Worked example: the biaxial strain in the (001) plane at which Y2Sc3N5 (C2/m) reaches a given strain normal to the plane

The task is to find the biaxial strain in the (001) plane at which Y2Sc3N5 (C2/m) has a strain normal to the plane of 0.452 %, within 0.070 %. Each trial is a PET-MAD-S 1.6 calculation in UPET. We are restricted to the settings -1.5, -0.75, +0.75 and +1.5 %, since runs are possible at these and at no others.

Starting at +1.5 %, the result is -0.626 %. As the current value is too low and a crystal that is stretched in a plane usually gets thinner across it, the search moves to -0.75 %. This gives 0.330 %.

We moved in the right direction but fell short, and the next run is therefore at -1.5 %. It yields 0.676 %. The search therefore ends without a setting that satisfies the tolerance. Settings -1.5 % and -0.75 % are neighbours and their results bracket 0.452 %, yet both miss it by too much. The best we can offer is -0.75 %, with 0.330 %, and a linear estimate puts the target at about -1.01 %.

The runs described above are listed in the table below, in the order in which they were carried out.

```
strain (%)	normal strain (%)
1.5	-0.626
-0.75	0.330
-1.5	0.676
```